The question is at which biaxial strain in the (100) plane the density of ZrO2 (P4_2/nmc) reaches 6.115 g/cm³, to within 0.020 g/cm³. Calculations with VASP 6.6.1 at the PBE level are used to answer it. Calculations are, however, available only at -4.5, -3, -1.5 and 0 %, so the answer must be drawn from these settings alone.

A first calculation at 0 % produces 5.905 g/cm³. −3 % is the setting taken next. The reasoning is straightforward: the value is at present too low, and stretching a crystal usually lowers its density. At −3 % the calculation gives 6.127 g/cm³. The target of 6.115 g/cm³ is thereby met to within the tolerance, and the search stops here.